Which of these 9 crystals of space group Cm that contain nitrogen has a band gap of 3.5 eV, within 0.1 eV? We'll check them one by one, using PBE0@PBE in GPAW 26.7.0. We didn't relax the structures in this step. They'd been relaxed with PBEsol before. We don't have to calculate the mean atomic mass. It's already known for every candidate:

| candidate | mean atomic mass (u) |
|---|---|
| TaNb5N10 | 49.10 |
| Al2GaN3 | 27.62 |
| YGa5N6 | 43.46 |
| AlGaIn3N5 | 51.12 |
| Hf2SiGe3N8 | 51.07 |
| Al3Ga5N8 | 33.85 |
| ZrHfW2N4O4 | 63.12 |
| Y3AlGa2N6 | 43.10 |
| AlGa2N3 | 34.74 |

For crystals of space group Cm that contain nitrogen, a higher mean atomic mass mostly goes with a smaller band gap. That is what earlier results show. So it guides our choice. Start with Hf2SiGe3N8. It comes out at 3.0 eV. The value is too low, so we move to a lower mean atomic mass. We take Y3AlGa2N6 (43.10 u) and get 3.5 eV. This crystal fits. The search ends here.